# Selecting, from crystals of three elements, a crystal of given minimum direct gap

The question considered here is which of 8 crystals of three elements reaches a minimum direct gap of 5.54 eV to within 0.20 eV. Calculations in the unnamed plane-wave code with HSE06+D4 address it, candidate by candidate. Prior to these calculations, the crystal structures were relaxed with r2SCAN. The following table lists the known mean atomic mass of each candidate.

```json
[
  {"candidate": "K3Na3Bi2 (P-6m2)", "mean atomic mass (u)": 76},
  {"candidate": "Mg3Zn2O5 (C2/m)", "mean atomic mass (u)": 28},
  {"candidate": "LiAgCl2 (R-3m)", "mean atomic mass (u)": 46},
  {"candidate": "LiAuCl2 (R-3m)", "mean atomic mass (u)": 69},
  {"candidate": "K3Li3Bi2 (P-6m2)", "mean atomic mass (u)": 70},
  {"candidate": "Mg6ZnO7 (R-3m)", "mean atomic mass (u)": 23},
  {"candidate": "Ga2In3As5 (R3m)", "mean atomic mass (u)": 86},
  {"candidate": "LiCuCl2 (R-3m)", "mean atomic mass (u)": 35}
]
```

The choice of candidates draws on earlier results for crystals of three elements, which indicate that a higher mean atomic mass mostly goes together with a smaller minimum direct gap.

The calculation for LiAuCl2, taken first, gives 2.93 eV.

To raise the result, a candidate with a lower mean atomic mass is selected, namely LiCuCl2 (35 u). It yields 4.16 eV.

This value is too low, so a crystal with a lower mean atomic mass is considered next: Mg6ZnO7, whose mean atomic mass is 23 u. It gives 5.41 eV.

The result matches the target of 5.54 eV within the tolerance, so this crystal is identified as the one sought.